How the biaxial strain in the (100) plane controls the density of Cs2GeSnBr6 (P4/m)

Here the task is to find which biaxial strain in the (100) plane gives Cs2GeSnBr6 (P4/m) a density of 4.292 g/cm³, within 0.005 g/cm³, and PBEsol calculations in GPAW 26.7.0 do the work. Now, runs can be done at 0, +0.8, +1.6 and +2.4 %, but not at any other setting.

The first run is at 0 %, and it comes out at 4.401 g/cm³. The value so far is too high, and since stretching a crystal usually lowers its density, the next setting to try is +0.8 %, which gives 4.364 g/cm³. Drawing a straight line through the last two points puts the target near +2.36 %, so we go to +2.4 %, the closest available setting, and get 4.293 g/cm³. That result is within the tolerance, and the search ends.